Adjusting the pressure to set the shortest interatomic distance of GeTe (R3m)

The question was at which pressure the shortest interatomic distance of GeTe (R3m) would reach 2.811 Å, within 0.010 Å. Calculations with r2SCAN in the unnamed plane-wave code were used to answer it. Calculations could be performed at 0, 7, 50, 75 and 100 GPa, and at these settings alone.

Starting at 100 GPa, the calculation gave 2.475 Å. The value obtained so far was too low. Since pressure usually brings the atoms closer together, the next run used 75 GPa, which gave 2.531 Å. The change had been in the right direction but too small. A run further on, at 50 GPa, gave 2.605 Å. The last two runs, joined by a straight line, pointed to about −19.6 GPa. The next run was therefore made at 0 GPa, the nearest setting available, and gave 2.815 Å. This lay within the tolerance of the target, and the search ended there after four runs.